Which of 11 crystals that contain antimony has a volume per atom of 13.64 Å³, within 0.60 Å³? We calculate the volume per atom with PBEsol in the unnamed plane-wave code, one candidate at a time.

The mean atomic mass of every candidate is already known:

| candidate | mean atomic mass (u) |
|---|---|
| Cu2BiSbS4 (Pmn2_1) | 73.3 |
| LaSbO4 (Pbcn) | 54.1 |
| Cs3K2AgSb2 (R-3m) | 103.5 |
| Al2InB3Sb3As3 (Cm) | 65.9 |
| GeSb2Se4 (R-3m) | 90.3 |
| In2Co3Pd3Sb2 (Pmm2) | 96.9 |
| Al2In3SbN4 (Cm) | 57.6 |
| AlGa4InSb6 (R3) | 95.9 |
| Al2GaInSb4 (P3m1) | 90.7 |
| In4GeSb2S (I-42m) | 100.9 |
| TaNbSb2O10 (Pm) | 48.4 |

The choice follows a trend seen in earlier results for crystals that contain antimony. Those with a higher mean atomic mass mostly have a larger volume per atom. The first calculation treats Cs3K2AgSb2 and yields 40.05 Å³. That is too high, so the next candidate has a lower mean atomic mass: TaNbSb2O10, at 48.4 u. It gives 13.78 Å³. This crystal is the one the search looks for, and the search ends after two runs.